The aim was to find the biaxial strain in the (100) plane that brings the density of FeCu2SnSe4 (Fmm2) to 5.508 g/cm³, within 0.010 g/cm³. I calculated it with PBE in VASP 6.6.1. I can only run the calculation at the following settings: -2.4, -1.6, -0.8 and 0 %.

The first run, at -2.4 %, gives 5.590 g/cm³.

So far the value is too high. Since stretching a crystal usually lowers its density, I moved to -0.8 %, which gives 5.489 g/cm³.

Since the target falls between the results at -2.4 % and -0.8 %, the next run was at -1.6 %, between the two. The result is 5.540 g/cm³.

I stopped without a setting that matches. The target, 5.508 g/cm³, falls between the results at -1.6 % and -0.8 %, which are adjacent, and neither is close enough. The nearest result belongs to -0.8 % and is 5.489 g/cm³. Joining the two results by a straight line, I estimate that 5.508 g/cm³ would be reached at about -1.10 %.